Among 17 crystals that contain bismuth, one is sought whose maximum zone-centre phonon frequency without LO shift equals 723.4 cm⁻¹, to within 20.0 cm⁻¹. Candidates are calculated one after another with PET-OMAD-S, using UPET.

The candidates and their known values of the mean atomic mass are presented in the following table.

| candidate | structure | mean atomic mass (u) |
|---|---|---|
| Bi3Sb2Te5 | R-3m | 150.8 |
| Rb3Ag3Bi2 | P-6m2 | 124.7 |
| K2InBiI6 | Fm-3m | 116.3 |
| Na3BiSe4 | I-43m | 74.2 |
| NaBiS2 | R-3m | 74.0 |
| In3Au2Bi | R3m | 157.9 |
| Mg3Bi2 | Pn-3m | 98.2 |
| BiSbO4 | I4_1/a | 65.8 |
| K4ZnBiAs | R3m | 72.2 |
| In3Ag3BiSb | Pmm2 | 124.9 |
| LiBiSe2 | R-3m | 93.5 |
| AlBiO3 | R3c | 56.8 |
| CaZrBi2 | R-3m | 137.3 |
| TaNbBi2 | Pc | 173.0 |
| V6BiN2 | P312 | 60.3 |
| Ag3AuBi3Sb | Pmm2 | 158.7 |
| TlBiTeSe | R3m | 155.0 |

Among crystals that contain bismuth, previous calculations indicate that a higher mean atomic mass generally accompanies a lower maximum zone-centre phonon frequency without LO shift. The search is directed accordingly.

1. The search begins with V6BiN2, for which the calculation gives 642.8 cm⁻¹.
2. This result is too low, so a crystal with a lower mean atomic mass is taken next: AlBiO3, whose mean atomic mass is 56.8 u. It gives 713.2 cm⁻¹.

Accordingly, this is the crystal sought, and no further candidates need to be examined.